The task is to find, among 12 crystals that contain iodine, a crystal with a formation energy of -1.989 eV/atom within 0.070 eV/atom. We calculate one candidate after another with PBEsol, using VASP 6.6.1.

The table below lists the mean nearest-neighbour distance for each candidate, taken from earlier calculations.

| candidate | structure | mean nearest-neighbour distance (Å) |
|---|---|---|
| Na6I5Cl | C2/m | 3.0239 |
| CaI2 | Pnnm | 3.0916 |
| Au2IO3 | R-3m | 2.2013 |
| Fe2AsI | R3m | 2.4375 |
| Cs2InAuI6 | P4/mmm | 3.1401 |
| BaI2 | Pnma | 3.4673 |
| Mg2AsI | R3m | 2.6092 |
| Sc3C2I | P-3m1 | 2.4108 |
| TaNb3Se16I2 | I222 | 2.5175 |
| Cu3IO | Pm-3m | 2.2514 |
| CsRbSnI6 | P4/nmm | 3.1340 |
| LiI | zinc blende | 2.7420 |

Earlier results for crystals that contain iodine show that those with a larger mean nearest-neighbour distance mostly have a lower formation energy. I use this to guide the choice.

For the first candidate, Mg2AsI, we obtain -0.637 eV/atom. This is above the target, so we pick a crystal with a larger mean nearest-neighbour distance next: BaI2, with a mean nearest-neighbour distance of 3.4673 Å. It gives -2.033 eV/atom. The search stops here, after two runs, because this crystal meets the target closely enough.